Target band gap within crystals of space group I-42d: candidate search

The band gap is calculated with TASK in GPAW for one candidate at a time, until one of 8 crystals of space group I-42d gives 2.28 eV within 0.08 eV. Relaxation of the crystal structures had been carried out with r2SCAN in advance.

The mean atomic mass, already known for each candidate, is listed below.

| candidate | mean atomic mass (u) |
|---|---|
| LiGaSe2 | 59 |
| ZnGeAs2 | 72 |
| ScAgSe2 | 78 |
| AgInTe2 | 119 |
| AlCuSe2 | 62 |
| TlAgSe2 | 118 |
| InAlN2 | 42 |
| InCuSe2 | 84 |

The choice is guided by a trend seen in earlier results for crystals of space group I-42d: as the mean atomic mass rises, the band gap mostly falls. The first candidate is ZnGeAs2, with a band gap of 1.08 eV. Too low. A lower mean atomic mass is chosen next, that of InAlN2 (42 u), which yields 2.33 eV. With two runs made in total, this crystal is identified as the one sought.